### Reaching a chosen minimum direct gap in Zn3Cd2TeSe4 (Imm2) by adjusting the biaxial strain in the (001) plane

The target is a minimum direct gap of 0.491 eV (within 0.009 eV) for Zn3Cd2TeSe4 (Imm2). Calculations with revPBE in SIESTA locate the required biaxial strain in the (001) plane. Runs are available at -3, -1.5, 0, +1.5 and +3 % and at no intermediate values.

At 0 %, the initial calculation yields 0.541 eV. Above target after one run, the search continues at -1.5 %, with a result of 0.509 eV. Following a straight line through the latest pair of runs points to roughly -2.3 %. The calculation at -3 % returns 0.466 eV. No setting meets the tolerance. The target of 0.491 eV lies between the results for the neighbouring settings -3 % and -1.5 %, yet neither is close enough. The closest is -1.5 %, with 0.509 eV. A straight line between the two results reaches the target at about -2.1 %.